LuOs2Si2 (I4/mmm): solving for the biaxial strain in the (100) plane that yields a given volume per atom

This search looks for the biaxial strain in the (100) plane that brings the volume per atom of LuOs2Si2 (I4/mmm) to 15.9 Å³ within 0.1 Å³, using UPET 0.3.1 with PET-OMat-S. The set of settings that can be run is fixed to -3, -1.5, 0, +1.5 and +3 %.

To begin, we calculate at −1.5 %. The result is 16.2 Å³.

Running −3 % next gives 15.9 Å³. This setting was chosen because the value was too high and stretching a crystal usually gives it more volume.

Since the value is within the tolerance, the workflow stops at this point.